Finding the strain along [0001] under uniaxial stress that gives Hf2CN (R-3m) the wanted volume per atom

So, for Hf2CN (R-3m), we're looking for the strain along [0001] under uniaxial stress where the volume per atom comes out at 12.231 Å³, within 0.007 Å³. Each run is a SevenNet-l3i5 calculation in SevenNet 0.13.0. The runs available to us cover -0.75, 0, +0.75 and +1.5 %, and nothing in between.

At 0 %, the first calculation comes out at 12.138 Å³.

With the value too low, and given that stretching a crystal usually gives it more volume, the next setting to try is +0.75 %. It gives 12.183 Å³.

A linear estimate from the last two runs points to about +1.55 %. Taking the nearest available setting, +1.5 %, we get 12.228 Å³.

This one meets the target, since +1.5 % gives 12.228 Å³, and we needed three runs to get there.